Among 8 crystals of space group Pm, the one with a longitudinal speed of sound of 3.875 km/s, within 0.070 km/s, was sought. The longitudinal speed of sound was calculated for one candidate at a time at the SevenNet-0 level with SevenNet.

For each candidate, the mean atomic mass is already known and is given in the table below.

| candidate | mean atomic mass (u) |
|---|---|
| MgCuO2 | 30.0 |
| Bi4IBr3O4 | 105.5 |
| Pt3IrSi3Ge | 116.8 |
| Mg3Zn4CdO8 | 35.9 |
| NiPtIr2Ge4 | 116.1 |
| Ti2Al5CoCuIr | 54.5 |
| NiPd2PtGe4 | 94.6 |
| Co3IrSi3Ge | 65.7 |

Earlier results for crystals of space group Pm show that those with a higher mean atomic mass mostly have a lower longitudinal speed of sound. This trend was used to guide the choice of candidates. A value of 2.066 km/s was obtained for the first candidate, Bi4IBr3O4. As the value was too low, Ti2Al5CoCuIr was taken next because of its lower mean atomic mass of 54.5 u. A value of 5.351 km/s was obtained. The result lay above the target. Accordingly, a candidate with a higher mean atomic mass was selected, namely NiPd2PtGe4 (94.6 u), which gave 3.895 km/s. This crystal matches the target of 3.875 km/s within the tolerance and was accordingly taken as the result of the search.